The aim is to find the biaxial strain in the (001) plane at which C (diamond) has a volume per atom of 5.435 Å³, to within 0.020 Å³. I use GFN1-xTB in tblite 0.8.0. Runs are available at -2, -1, 0, +1 and +2 % and at no other settings.

At 0 %, the result is 5.566 Å³. The value so far is too high. Since stretching a crystal usually gives it more volume, I moved to -2 %, which gives 5.399 Å³.

The results at -2 % and 0 % bracket the target. I try -1 % in between and get 5.482 Å³. I stop here without a hit. The target, 5.435 Å³, falls between the results for the adjacent settings -2 % and -1 %, and neither result is close enough. I record -2 % as the closest, with 5.399 Å³, and a linear estimate of about -1.6 % for the point where 5.435 Å³ would be reached.